# LiZnN (half-Heusler): the biaxial strain in the (110) plane needed for a target band gap

The aim is the biaxial strain in the (110) plane at which the band gap of LiZnN (half-Heusler) comes to 1.826 eV, within 0.010 eV. The runs use HSE06@PBE in GPAW 26.7.0. The crystal structures were relaxed beforehand with PBEsol. The accessible settings are limited to -0.8, 0, +0.8 and +1.6 %.

A first calculation at 0 % returns 1.923 eV.

This is too high, and a single run does not show which way to go. A second run at +0.8 % gives 1.832 eV.

The value falls within the tolerance, and no further runs are needed.